We look for the biaxial strain in the (110) plane at which AlN (zinc blende) has a density of 3.27 g/cm³. A deviation of up to 0.01 g/cm³ is accepted. The calculations use PBE in VASP. Calculations are available only at -1.6, -0.8, 0, +0.8 and +1.6 %.

A first calculation at 0 % yields 3.19 g/cm³.

At this point the value is too low. The relevant fact is that stretching a crystal usually lowers its density. This points to -0.8 % as the next setting. The run gives 3.23 g/cm³.

Drawing a straight line through the last two results gives about -1.60 % for the target. The nearest setting available is -1.6 %. It yields 3.27 g/cm³.

That meets the target of 3.27 g/cm³. No further runs are needed.